Calculations with PBE in GPAW are used to find the biaxial strain in the (001) plane that gives TaNbAsP (Imm2) a volume per atom of 16.94 Å³, with a tolerance of 0.02 Å³. Runs are available at 0, +0.8, +1.6 and +2.4 % and at no intermediate or further settings.

The first run, at 0 %, gives 16.81 Å³. Because stretching a crystal usually gives it more volume, a value that is too low indicates which side to search. The next setting was +0.8 %, and the result was 16.95 Å³. This is sufficiently close to the target of 16.94 Å³, so the search ends after two runs.